# Matching a required maximum atomic spin moment within a set of crystals that contain nitrogen

This record covers a search among 13 crystals that contain nitrogen for a maximum atomic spin moment of 2.674 μB within 0.100 μB. The maximum atomic spin moment of each candidate was calculated individually, using revPBE in SIESTA. Before these calculations, all structures were relaxed with PBE.

From earlier calculations, the density of states near the Fermi level was available for every candidate:

```
candidate,structure,DOS within 0.2 eV of the Fermi level (states/eV per atom)
Sc2Fe2N3Cl3,P-6m2,0.6
Mn6Ni2CN,P4/mmm,0.6
VCo3N,Pm-3m,1.0
Fe3PdN,Pm-3m,0.8
HfCr2AlN4,P2/m,0.2
VAl3N,Pm-3m,0.8
Mg2Mn6CN,P4/mmm,0.9
VMnN2,R-3m,0.6
ZnCo3N,Pm-3m,0.9
Sc2Mn2N3Cl3,P-6m2,0.2
Mn6Cd2CN,P4/mmm,0.6
ZrHfCr2N4,P2/m,0.2
ZnFe3N,Pm-3m,0.9
```

For crystals that contain nitrogen, earlier results indicated that the maximum atomic spin moment was mostly smaller where the density of states near the Fermi level was higher. The search made use of this.

VCo3N was calculated first. Its maximum atomic spin moment came out at 1.387 μB. The value was below the target. Sc2Fe2N3Cl3 followed, with a lower density of states near the Fermi level of 0.6 states/eV per atom, and yielded 3.655 μB. The value was above the target. Mg2Mn6CN followed, with a higher density of states near the Fermi level of 0.9 states/eV per atom, and yielded 2.133 μB. With the result too low, the search moved to a lower density of states near the Fermi level: Fe3PdN (0.8 states/eV per atom), which gave 2.692 μB. This crystal fulfilled the target, 2.674 μB, and the search ended after four runs.